## Controlling the transverse strain of NaLiS2 (P6_3/mmc) by strain along [1-100] under uniaxial stress

The question is at which strain along [1-100] under uniaxial stress the transverse strain of NaLiS2 (P6_3/mmc) reaches 0.245 %, within 0.040 %. Calculations with PET-OMAD-S in UPET answer it. Calculations are available only at -1.6, -0.8, +0.8 and +1.6 %, so the answer must be chosen from these settings.

Starting at +0.8 % gives -0.202 %.
It is known that a crystal that is stretched in one direction usually shrinks across it. The present value is too low, so the search moves to -0.8 % and obtains 0.234 %.
This agrees with the target of 0.245 % within the tolerance, so the search ends after two runs.